### Worked exercise: searching crystals that contain zinc for a given band gap

Our target is a band gap of 0.862 eV, with a tolerance of 0.050 eV. The candidates are 14 crystals that contain zinc. We compute their band gaps one by one with LDA in GPAW. All crystal structures had been optimized with PBEsol before the calculations.

The mean atomic mass of each candidate is already known. It is listed below.

| candidate | mean atomic mass (u) |
|---|---|
| ZnHgS2 (R3m) | 82.5 |
| Sr2ZnWO6 (P2_1/c) | 52.0 |
| ZnPb2N2 (I4/mmm) | 101.6 |
| Nb2ZnCdS7 (C2) | 53.5 |
| Zn2AsBr (P2) | 71.4 |
| ZnIn2S4 (spinel) | 60.5 |
| Zn2GeO3 (P6_3mc) | 41.9 |
| Zn2CdHg7Te10 (P1) | 146.2 |
| Zn6Te2SeS3 (P3m1) | 68.6 |
| Zn2BeHgTe4 (C2) | 106.3 |
| ZnGeO3 (R-3c) | 37.2 |
| Nb4Zn3In6Si3 (Pmm2) | 83.8 |
| MgZn3Hg2Se6 (Cm) | 91.3 |
| ZnPd3 (Cmmm) | 96.2 |

Earlier results give us a guide for crystals that contain zinc. In them, the mean atomic mass and the band gap mostly move in opposite directions. So a higher mean atomic mass points to a smaller band gap.

The search begins with Sr2ZnWO6, which gives 2.978 eV. We are above the target. We therefore move to a higher mean atomic mass. The candidate Zn2CdHg7Te10 has 146.2 u and gives 0.000 eV. We draw a straight line through the last two results. It reaches the target near a mean atomic mass of 118.9 u. The closest candidate left is Zn2BeHgTe4 (106.3 u), which gives 0.872 eV. This lies within the tolerance. The search therefore stops at this crystal.